This entry searches 12 sheets that contain bismuth for one with an ionisation energy of 5.49 eV, allowing 0.05 eV. I calculate candidates in turn with LDA, using PySCF. All structures had first been relaxed using PBEsol. For each candidate, the table below lists the band gap from earlier calculations.

| candidate | band gap (eV) |
|---|---|
| GeSnBi4Te8 | 0.622 |
| SrBiS2F | 0.703 |
| BiSb3Se6 | 0.532 |
| LiBiBr4 | 2.502 |
| Bi3Sb3Te2Se3S4 | 0.665 |
| CdBi2S4 | 0.939 |
| GeSnBi4Se8 | 0.432 |
| BiSb3S6 | 0.627 |
| GeSnBi4S8 | 0.537 |
| ZnBi2S4 | 1.086 |
| MnBi2S4 | 0.778 |
| BiSb3Te6 | 0.737 |

Earlier results for sheets that contain bismuth show that those with a larger band gap mostly have a higher ionisation energy. This guides the choice of the next candidate. The first candidate is GeSnBi4S8, and its ionisation energy comes out as 5.94 eV. Too high, so I pick GeSnBi4Se8, whose band gap is smaller at 0.432 eV. Its result is 5.50 eV. So this is the crystal that fits the target of 5.49 eV. The search ends after two runs.